Problem: at which share of Si replaced by Ge does the mean nearest-neighbour distance of SiO2 (P6_3/mmc) reach 1.6323 Å, within 0.0050 Å? Calculations with PBE in VASP answer this. The set of settings for which results can be obtained is limited to 0, 25, 50, 75 and 100 %.

First run: 75 %, result 1.6806 Å.

Too high, direction unknown. Second run at 50 %: 1.6351 Å.

The deviation from the target 1.6323 Å is within the tolerance. The search ends here.